## Locating a target band gap among crystals that contain tellurium

This search covers 14 crystals that contain tellurium, and the aim is a band gap of 5.565 eV within 0.080 eV. Candidates are calculated one by one with GLLB-SC in GPAW 26.7.0. Structures used here come from an earlier relaxation with r2SCAN. For every candidate, the known mean atomic mass is given in the following table.

| candidate | structure | mean atomic mass (u) |
|---|---|---|
| MgZnCd2Te4 | Pm | 103.1 |
| Ba2GeTeSe2S | Pm | 95.0 |
| Pb4Te2SeS | C2/m | 149.4 |
| BeTeO4 | I-4 | 33.4 |
| Pb3TeSe2 | Immm | 151.2 |
| Cd2TeSe | C2 | 107.8 |
| ZnCd3Te4 | Cm | 114.1 |
| K2TeBr6 | Fm-3m | 76.1 |
| Zn5HgTe6 | P3m1 | 107.8 |
| Zn2Cd2TeSe3 | Cm | 90.0 |
| MgTe2 | Pa-3 | 93.2 |
| Pb6TeSe3S2 | P2 | 139.3 |
| MgZnHgTe3 | Imm2 | 112.2 |
| Cd3TeSe2 | Cmc2_1 | 103.8 |

Guiding the choice is a trend seen in earlier results for crystals that contain tellurium, where a higher mean atomic mass mostly goes with a smaller band gap.

The first candidate is Ba2GeTeSe2S, with a band gap of 2.359 eV. With the result too low, BeTeO4 is chosen for its lower mean atomic mass of 33.4 u. It yields 5.619 eV. Its value matches the target of 5.565 eV within the tolerance, so the search ends here.